Target: a lattice parameter c of 3.591 Å for ZnPt (P4/mmm), within 0.003 Å. Setting: share of Zn replaced by Ni. Method: MACE-MPA-0 in MACE. For this, the options are 0, 33.3, 66.7 and 100 %, with nothing outside that list.

The search opens with a run at 0 %. The result is 3.545 Å.

Run one used an extreme setting, and its value was too low. That leaves settings on one side only, and 33.3 % comes next, giving 3.563 Å.

The last two runs, joined by a straight line, suggest about 85 %. At 100 %, the nearest setting on offer, the result is 3.601 Å.

The results at 33.3 % and 100 % bracket the target. A run at 66.7 %, between them, gives 3.589 Å.

This result is within tolerance, and the search is done.

For exactly 3.591 Å, interpolating between the runs gives a setting of about 72.3 %.